# Volume per atom of GaBAsN (P-6m2) as a function of biaxial strain in the (0001) plane

For GaBAsN (P-6m2), the volume per atom is to be brought to 15.45 Å³, within 0.03 Å³, by choice of biaxial strain in the (0001) plane. Each run is a calculation with LDA in VASP 6.6.1. Only the following settings are available for calculation: -1, -0.5, 0, +0.5 and +1 %.

A first calculation at +1 % returns 15.58 Å³. The current result is too high. It is known that stretching a crystal usually gives it more volume. The search therefore moves to +0.5 %, which yields 15.46 Å³. The result lies within the tolerance, and the search stops here, after two runs.